The strain along [001] under uniaxial stress required for a chosen band gap in HfO2 (P2_1/c)

The problem is to find the strain along [001] under uniaxial stress at which the band gap of HfO2 (P2_1/c) reaches 6.02 eV, within 0.01 eV. Calculations with HSE06@PBE in GPAW are used to answer it. The structures on which these results rest had been relaxed with PBEsol beforehand. Only the settings -3, -2, -1 and 0 % may be used for runs. Intermediate values are not accessible.

At -1 %, the initial run gives 5.94 eV. The result lies below the target. To learn in which direction to move, we make a second run at -2 % and obtain 6.02 eV. The result is within the tolerance, so the target of 6.02 eV is met and no further runs are needed.